# Which of the crystals that contain silicon has the band gap we want

You wanted to know which of the 13 crystals that contain silicon has a band gap of 3.53 eV, within 0.10 eV. Since the band gap has to be calculated for one candidate at a time, I ran them one after another with HSE06@PBE in GPAW 26.7.0. The crystal structures themselves had been relaxed beforehand with PBEsol.

The mean atomic mass, which did not need calculating, is given for each candidate in the table below.

| candidate | mean atomic mass (u) |
|---|---|
| SiGe2 (I4_1/amd) | 58 |
| Si3GePb2C6 (P31m) | 54 |
| Zr2SiGeO8 (Cmmm) | 34 |
| SiGeSn2N4 (Cm) | 49 |
| Si3PbO8 (C2) | 35 |
| SiSnC2 (R3m) | 43 |
| NaGaSiGeO6 (C2) | 29 |
| SiSn (R-3m) | 73 |
| ZrHf2Si2GeN8 (C2) | 49 |
| Si5Sn (C2/m) | 43 |
| HfPtSi (half-Heusler) | 134 |
| WSiO5 (I4mm) | 42 |
| SiSeS (P1) | 46 |

For crystals that contain silicon, earlier results show the mean atomic mass and band gap mostly move in opposite directions: where the mean atomic mass is higher, the band gap is mostly smaller. That guided the choice.

To begin with I took SiSn, which gave 0.88 eV. To bring the value up, the next candidate needed a lower mean atomic mass, so I took NaGaSiGeO6 (29 u), which gave 5.41 eV. From a straight line through the last two results I estimated a mean atomic mass of about 47 u, and SiSeS, at 46 u, was the closest one still untried. Its result was 3.50 eV. That matches 3.53 eV, so this crystal is the one the search was after.